At what strain along [0001] under uniaxial stress does the mean nearest-neighbour distance of ZnSe (wurtzite) reach 2.4461 Å, within 0.0005 Å? We answer this with Stillinger-Weber calculations in LAMMPS. Runs are limited to -0.8, 0, +0.8 and +1.6 %, and no intermediate settings are available.

The first run, at 0 %, gives 2.4547 Å.
Physically, stretching a crystal usually moves its atoms apart. As the value so far is too high, the next run was made with -0.8 %, which yields 2.4459 Å.
The deviation from the target is now within the tolerance. In all, two runs were made.